**The shear strain between [001] and [110] that gives AlN (rock salt) a chosen minimum direct gap**

The target is a minimum direct gap of 6.08 eV for AlN (rock salt), within 0.01 eV. The setting to vary is shear strain between [001] and [110]. Each run uses r2SCAN in Quantum ESPRESSO. The crystal structures were relaxed beforehand with PBEsol. The settings at which a calculation may be performed are restricted to 0, +1.2, +2.4 and +3.6 %.

A first calculation at 0 % gives 6.28 eV.

The first run used a setting at one end of the range. Its result was too high. Only settings on one side remain. The next run uses +2.4 %. It gives 6.09 eV. This result is within the tolerance. In total the search used two runs.